**Adjusting the pressure to set the c-axis product of resistivity and mean free path of MoC (WC type)**

For MoC (WC type), the aim was to find the pressure at which the c-axis product of resistivity and mean free path came to 18.886 ×10⁻¹⁶ Ω m², to within 0.030 ×10⁻¹⁶ Ω m². This was done by calculations with PBE, using Quantum ESPRESSO 7.5. Only the settings 0, 3, 6, 9 and 12 GPa were open to calculation.

Starting at 0 GPa, the calculation gave 19.083 ×10⁻¹⁶ Ω m². The first run used the extreme setting at one end of the available range, and its value was already too high. Only settings on one side of it could therefore bring the value down, and the next run used 6 GPa, which gave 18.738 ×10⁻¹⁶ Ω m². By a linear estimate through the last two points, the target lay at about 3.4 GPa. At 3 GPa, the nearest setting that could be used, the result was 18.900 ×10⁻¹⁶ Ω m². It fell within the tolerance, so the search stopped at this point.